Finding the share of Sc replaced by Y for a target band gap in ScInO3 (R3c)

The goal is a band gap of 2.71 eV for ScInO3 (R3c), within 0.01 eV. The setting varied is the share of Sc replaced by Y. Calculations use PBE in GPAW 26.7.0. The available settings are limited to 0, 25, 50, 75 and 100 %.

At 50 %, the first run gives 2.65 eV. The first value falls short of the target. To find the direction, a second run is made at 0 %. Its result is 2.77 eV.

A linear estimate from the last two runs puts the target near 25 %. The closest setting that can be used is 25 %. It gives 2.71 eV. The result matches the target of 2.71 eV within the tolerance. No further runs are needed.